Which of 9 films with (11-20) faces has an electron affinity of 3.20 eV, within 0.04 eV? To find out, the electron affinity is calculated with MS2 in VASP, one candidate at a time. The structures themselves come from an earlier relaxation with PBE. Earlier calculations give the band gap of each candidate, as listed below.

```
candidate,crystal structure,film,band gap (eV)
TiSiC2(11-20),P3m1,9.7 Å,1.1
AlGa2As3(11-20),P3m1,8.1 Å,1.3
GeTe(11-20),R3m,8.5 Å,0.7
NaAuTe(11-20),P6_3/mmc,9.4 Å,2.1
AlBiO3(11-20),R3c,10.8 Å,2.4
YScO3(11-20),P3m1,7.1 Å,3.1
NaScTeS(11-20),R3m,6.0 Å,1.3
Mg3Se2S(11-20),P3m1,8.3 Å,3.4
Al5As4P(11-20),R3m,6.0 Å,0.6
```

Among films with (11-20) faces, a larger band gap has mostly gone with a smaller electron affinity in earlier results, and the search uses this to pick candidates. The search starts with AlGa2As3(11-20), whose electron affinity turns out to be 4.03 eV. Since the result is too high, the search turns to NaAuTe(11-20), whose band gap is larger at 2.1 eV. Its result is 3.22 eV. This is the crystal the search was looking for, found after two runs.